The aim was a phonon-limited electron mobility at 300 K in the strained plane of 1345.97 cm²/(V s) for ZnTe (zinc blende), with a tolerance of 6.00 cm²/(V s), reached by varying the biaxial strain in the (001) plane. All runs were done in Quantum ESPRESSO at the PBEsol level. The mobility also draws on other calculations: HSE06 bands from VASP, and GGA electron–phonon couplings from Quantum ESPRESSO. Runs were available for -1.5, 0, +1.5 and +3 %, and only for these.

The first run, at 0 %, gave 1430.76 cm²/(V s). Too high so far. The direction could not be told from one run, so a run at +1.5 % was added, which gave 1385.92 cm²/(V s). A linear estimate from the last two runs put the target at about +2.8 %. The run was made at +3 %, the closest setting available, and gave 1349.40 cm²/(V s). The result lay within the tolerance of the target, so no further runs were made.